Which of 11 films that contain aluminium reaches an electron affinity of 4.875 eV within 0.080 eV? I address this with HSE06 calculations in VASP, one candidate after another. All structures were relaxed with PBEsol prior to the calculations reported here. The band gap of each candidate is known from earlier calculations and is listed in the table below.

```
candidate            crystal structure                     film  band gap (eV)
Al3As2P(100)                     I-4m2                    9.9 Å           1.43
AlCuTe2(110)                     I-42d                    6.4 Å           0.75
Al2TeC(11-20)                      R3m                    7.3 Å           1.49
AlN(110)                             –  11 Å, Al at the surface           3.85
AlGa2Sb3(100)                     Imm2                    6.5 Å           0.25
ScAlInN3(001)                        –  10 Å, Al at the surface           0.97
Al3InBi3As(010)                     Cm                    8.9 Å           1.09
Al2SbAs(11-20)                     R3m                   12.6 Å           1.28
Al2GaSb3(010)                     Imm2                   13.0 Å           1.21
Al2BAs3(010)                         –  11 Å, As at the surface           1.21
Sc2Al5In3N10(11-20)                  –   8 Å, Sc at the surface           2.71
```

Earlier results for films that contain aluminium show that those with a larger band gap mostly have a smaller electron affinity. I use this trend to guide the choice of the next candidate.

1. ScAlInN3(001) is calculated first and gives 4.487 eV.
2. The value lies below the target, so I select AlCuTe2(110), with a smaller band gap of 0.75 eV. I find 4.908 eV.

I therefore take this crystal as the one I was looking for, since its result meets the target within the tolerance. In total I made two runs.